Searching among crystals with the wurtzite structure for a target lattice thermal conductivity at 300 K

The task is to find, among 11 crystals with the wurtzite structure, a crystal whose lattice thermal conductivity at 300 K is 348.5 W/(m K), within 20.0 W/(m K). Each candidate is calculated in turn with PET-OMAD-S as implemented in UPET 0.3.1.

As a starting point, the table below gives the Debye temperature of each candidate, taken from earlier calculations.

\begin{tabular}{lr}
\hline
candidate & elastic Debye temperature (K) \\
\hline
GaAs & 308.04 \\
AlP & 502.40 \\
ZnTe & 220.78 \\
CdTe & 154.54 \\
BN & 1833.76 \\
AlAs & 361.37 \\
MgSe & 210.11 \\
BeO & 1192.52 \\
BP & 981.00 \\
CdS & 213.30 \\
BeTe & 329.56 \\
\hline
\end{tabular}

For crystals with the wurtzite structure, earlier results indicate that the lattice thermal conductivity at 300 K is mostly higher when the Debye temperature is higher. The search makes use of this. For BN, the first candidate, the lattice thermal conductivity at 300 K comes out as 671.2 W/(m K). With the result above the target, we continue with BeO, whose Debye temperature is lower at 1192.52 K. It gives 346.6 W/(m K). This crystal matches the target of 348.5 W/(m K) within the tolerance and is the one that was looked for.